**The band gap of TlF (single layer) as a function of share of F replaced by H**

Calculations with PBE in FLEUR MaX-R8.1 were used to determine the share of F replaced by H for which TlF (single layer) reaches a band gap of 2.01 eV, within 0.20 eV. Calculations are available only at 0, 25, 50, 75 and 100 %, so the answer is limited to these settings.

We started at 0 %, which gives 3.62 eV.

With the first run at an extreme setting giving too high a value, there was only one way to go, and 25 % was run next, giving 1.98 eV.

The result falls within the tolerance, so no further runs are needed. In total the search took two runs.